**Tuning the volume per atom of Si2GeO6 (C2) by biaxial strain in the (001) plane**

At which biaxial strain in the (001) plane does Si2GeO6 (C2) have a volume per atom of 13.729 Å³? Tolerance 0.030 Å³. Runs use rigid-ion Morse in LAMMPS. Settings are limited to 0, +0.75, +1.5 and +2.25 %. Other values cannot be run.

First calculation at +1.5 % gives 14.127 Å³. 0 % is next, because stretching a crystal usually gives it more volume and the value so far is too high. It gives 13.740 Å³. This meets the target of 13.729 Å³. Done after two runs.